This section follows a search for the share of Mg replaced by Ag at which the lattice parameter c of Mg6SnAs (Amm2) equals 11.0117 Å within 0.0700 Å, using LDA in SIESTA. The calculations can only be run at the following settings: 0, 4.17, 8.33 and 16.67 %.

Our first run is at 8.33 %. It gives 11.1562 Å. The result is too high, but from one point we cannot yet see the direction. A second run at 4.17 % gives 11.2461 Å. Drawing a straight line through the last two results, we expect the target near 15.0 %. We run the closest available setting, 16.67 %, and obtain 10.7975 Å. Since 8.33 % and 16.67 % are adjacent settings and the target of 11.0117 Å lies between their results, the search cannot be refined any further. Neither result is within the tolerance. We report 8.33 % as the closer one, with 11.1562 Å. Drawing a straight line between the two results, the target would be reached at about 11.7 %.

All of the runs discussed so far are collected in the following table in the order they were carried out.

```
share replaced (%),c (Å)
8.33,11.1562
4.17,11.2461
16.67,10.7975
```